**Finding the thickness of a film with (110) faces that gives HgPd (P4/mmm) the wanted mean nearest-neighbour distance**

We look for the thickness of a film with (110) faces at which HgPd (P4/mmm) has a mean nearest-neighbour distance of 2.7929 Å, within 0.0008 Å, and run PET-OMAD-S calculations in UPET 0.3.1 to find it. We can run the calculations only at 6.3, 8.5, 10.6 and 12.7 Å.

We start at 8.5 Å and get 2.7771 Å. The value is too low. With only one run we cannot tell the direction, so a second run at 6.3 Å follows and gives 2.7767 Å.

That step takes us away from the target, so we go the other way, to 10.6 Å, and obtain 2.7883 Å. The last step goes the right way but not far enough, so we continue to 12.7 Å. It gives 2.7934 Å. That is within the tolerance, so no further runs are needed.